# Finding the biaxial strain in the (010) plane that gives ZrSi2O6 (C222) a chosen minimum direct gap

The aim is a minimum direct gap of 5.26 eV for ZrSi2O6 (C222), within 0.03 eV, and the setting to vary is the biaxial strain in the (010) plane. Each run is a PBE calculation in SIESTA 5.4.2. Runs are possible at 0, +1.5, +3 and +4.5 %, and at no other settings.

Starting at 0 %, I find 5.32 eV.

My first run used a setting at one end of the range, and the value came out too high. That leaves settings on one side only, so I try +1.5 % next, which gives 5.24 eV.

The result lies within the tolerance of the target, so I am done after two runs.

Interpolating between the runs, I would expect exactly 5.26 eV at about +1.13 %.